# Search over thickness of a film with (001) faces for a chosen mean nearest-neighbour distance of TiO2 (Pnma)

Using PBEsol in Quantum ESPRESSO, I searched for the thickness of a film with (001) faces at which TiO2 (Pnma) has a mean nearest-neighbour distance of 1.837 Å, to within 0.001 Å. The available runs cover 4.5, 9, 13.5 and 18 Å and nothing in between.

I start at 18 Å and get 1.830 Å. My first run used a setting at one end of the available range, and the value came out too low. That left only the settings on one side. I ran 9 Å next, and it gave 1.838 Å. This result meets the target within the tolerance, and two runs were enough.